## Looking among single layers for a given maximum atomic spin moment

I go through 14 single layers one by one, calculating the maximum atomic spin moment with PBE in VASP 6.6.1, until one is within 0.10 μB of 1.55 μB. For each candidate the density of states near the Fermi level is already known from earlier calculations, as follows.

| candidate | DOS within 0.2 eV of the Fermi level (states/eV per atom) |
|---|---|
| MnGa2S4 | 0.3 |
| MnSe | 0.5 |
| CrTe2 | 0.6 |
| Ta2V2Te4Se3S | 0.4 |
| VWTeSe3 | 0.4 |
| Re3Se5S | 0.7 |
| Zr2VSe2S4 | 0.5 |
| TiVS4 | 0.5 |
| Mn2BiPS6 | 0.4 |
| ZnCuPCl | 0.9 |
| VAsI | 1.4 |
| CdCuBr4 | 0.6 |
| VAsBr | 1.0 |
| VPt2Te6 | 0.5 |

My choice follows earlier results for single layers, in which a higher density of states near the Fermi level mostly came with a smaller maximum atomic spin moment. I begin with CdCuBr4 and get 0.45 μB. That is below the target. I move to a lower density of states near the Fermi level and take MnGa2S4 (0.3 states/eV per atom), which gives 3.97 μB. Since the value is too high, I pick MnSe, whose density of states near the Fermi level is higher at 0.5 states/eV per atom. Result: 1.52 μB. This crystal meets the target of 1.55 μB, and the search is over.